Bulk modulus across crystals of space group P-6m2

Using PBEsol in the unnamed code, candidates from 11 crystals of space group P-6m2 are calculated one after the other until one has a bulk modulus within 9.00 GPa of 186.56 GPa. From earlier runs, the volume per atom of each candidate is as follows.

```
candidate	volume per atom (Å³)
Sr2NiCuAs2	21.32
Mo2SbAs	17.43
HfTiGe2	17.18
RbSr2AsBr2	34.24
TiRuWC	12.42
TaRh6Mo	14.01
InCuAg2	16.95
Ti3CrN4	9.10
Ta4NbP5	15.50
RuMoGe	14.29
Co3Ge2	12.46
```

Guiding the choice: in earlier results for crystals of space group P-6m2, those with a larger volume per atom mostly had a lower bulk modulus.

RbSr2AsBr2 is calculated first and gives 25.14 GPa. Since this falls short, a candidate with a smaller volume per atom is chosen: Sr2NiCuAs2 (21.32 Å³), which returns 70.55 GPa. Too low. Next is Co3Ge2, which has a smaller volume per atom (12.46 Å³), giving 189.89 GPa. That matches the target within tolerance, and the search ends with this crystal.